Target density search in crystals of two elements

Sought here is a crystal among 10 crystals of two elements with a density of 3.39 g/cm³, within 0.30 g/cm³. Values come from PBE in the unnamed code, one candidate at a time. Each candidate's mean atomic mass is known in advance and listed below.

| candidate | structure | mean atomic mass (u) |
|---|---|---|
| KSi2 | Pccm | 32 |
| Fe2I | P6/mmm | 80 |
| Zn2C3 | P-3m1 | 33 |
| Si2C | rutile | 23 |
| SrW2 | CdI2 type | 152 |
| Ga2Tl | P6_3/mmc | 115 |
| Al2Pt | P31m | 83 |
| Li3H2 | P-62m | 5 |
| ZrSi2 | rutile | 49 |
| SiGe2 | P6/mmm | 58 |

The choice is guided by earlier results for crystals of two elements: where the mean atomic mass is higher, the density is mostly higher too.

A first calculation, for SiGe2, returns 5.35 g/cm³. With the value too high, Zn2C3 is tried next for its lower mean atomic mass of 33 u. Result: 5.87 g/cm³. This time the rule fails: Zn2C3 moves away from the target, so more than mean atomic mass is at play. The search proceeds. With the value too high, Li3H2 is tried next for its lower mean atomic mass of 5 u. Result: 0.72 g/cm³. From the last two results, a straight line points to a mean atomic mass near 20 u. Running Si2C, at 23 u, gives 3.09 g/cm³. With a result matching 3.39 g/cm³, this crystal is the one looked for. It took four runs.